Biaxial strain in the (0001) plane needed for the target volume per atom of GeSn (R-3m)

At which biaxial strain in the (0001) plane does the volume per atom of GeSn (R-3m) come to 30.45 Å³, within 0.06 Å³? We answer this with revTPSS calculations in VASP. Runs are possible only at 0, +1, +2 and +3 %.

At 0 %, the first run gives 29.22 Å³. The value so far is too low. Since stretching a crystal usually gives it more volume, the next run used +2 %, which gave 30.02 Å³. A linear estimate from the last two runs puts the target near +3.1 %. We run at +3 %, the closest available setting, and get 30.41 Å³. That lies within tolerance of the target of 30.45 Å³. The search ends after three runs.

All runs described above, in the order made:

| strain (%) | volume per atom (Å³) |
|---|---|
| 0 | 29.22 |
| 2 | 30.02 |
| 3 | 30.41 |